**Finding the biaxial strain in the (111) plane that sets the birefringence of CuBC4N4 (P-43m)**

Here the biaxial strain in the (111) plane is varied until the birefringence of CuBC4N4 (P-43m) lies within 0.003 of -0.024. Every run uses r2SCAN and the unnamed program. Only the settings -2.4, -1.2, 0, +1.2 and +2.4 % can be computed. Intermediate values are not available.

At 0 % the calculation gives 0.000.
Too high so far. To learn which way the value moves, we add a run at +1.2 %, which yields -0.017.
Not far enough yet, although the direction is right. A run further on, at +2.4 %, returns -0.030.
The target of -0.024 lies between the results for +1.2 % and +2.4 %, which are neighbouring settings, but neither result is within the tolerance. The closer of the two is +2.4 %, with -0.030. A straight line between the two results reaches the target at about +1.8 %.